# Finding the shear strain between [001] and [110] at which TiS2 (Fd-3m) reached a chosen refractive index at 589 nm

The aim of this part was to find the shear strain between [001] and [110] at which the refractive index at 589 nm of TiS2 (Fd-3m) reached 2.630, within 0.007. To answer this, calculations were run with r2SCAN in VASP. The only settings at which runs could be carried out were 0, +1.12, +2.25 and +3.38 %.

At 0 %, the first calculation gave 2.486. The value from the first run was too low, and that run had been made at one end of the range of settings. This left only settings on one side, and of these +1.12 % was run next, giving 2.501. The last step had gone in the right direction but not far enough, so the next run was at +2.25 %, further on. This gave 2.558. A straight line through the last two runs reached the target at about +3.7 %. The nearest available setting was +3.38 %, which gave 2.626. This met the target of 2.630 within the tolerance, so the search was complete.